## Searching crystals that contain zinc for a target formation energy

One at a time, 13 crystals that contain zinc are calculated with revTPSS in VASP 6.6.1 until one gives a formation energy of -0.3274 eV/atom within 0.0400 eV/atom. The mean atomic mass of each candidate is already known and listed below.

| candidate | structure | mean atomic mass (u) |
|---|---|---|
| Mg2ZnPd | P4/mmm | 55.10 |
| K4ZnP2 | R-3m | 40.53 |
| K4ZnAsP | R3m | 46.81 |
| Zn2Ni6C | Fm-3m | 54.99 |
| ZnCdSnO3 | Pmm2 | 57.42 |
| ZnAu | CsCl type | 131.18 |
| K4ZnAs2 | R-3m | 53.09 |
| LaZn | CsCl type | 102.14 |
| ZnPt | NiAs type | 130.23 |
| Zn3TeSeS | Imm2 | 72.46 |
| LaZn3Si2 | P6/mmm | 65.20 |
| Mg2ZnCdS2O2 | Pm | 40.31 |
| Zn2Hg2SnS5 | Imm2 | 81.09 |

Among crystals that contain zinc, a higher mean atomic mass has mostly gone with a higher formation energy in earlier results. The choice of candidates follows this trend. We begin with ZnPt, obtaining -0.1490 eV/atom. A lower mean atomic mass is needed, and LaZn (102.14 u) is calculated next, returning -0.2686 eV/atom. Following a straight line through the last two results points to a mean atomic mass of roughly 88.33 u. The nearest candidate, Zn2Hg2SnS5 with 81.09 u, gives -0.3437 eV/atom. This identifies the crystal sought, which concludes the search.